The aim of this series is to determine at which strain along [0001] under uniaxial stress the uniaxial stress of NbSiC2 (P3m1) reaches −9.7 GPa, within 0.9 GPa. Calculations with r2SCAN in VASP 6.6.1 are used to answer this. The runs are restricted to -2.4, -1.2, +1.2 and +2.4 %, and no other settings are available.

The initial run was made at −1.2 % and produced −4.7 GPa.

The value obtained so far is too high. Since more stretching needs more tensile stress, the next run was made at −2.4 %, which gives −9.3 GPa.

The search is therefore complete, having required two runs in total.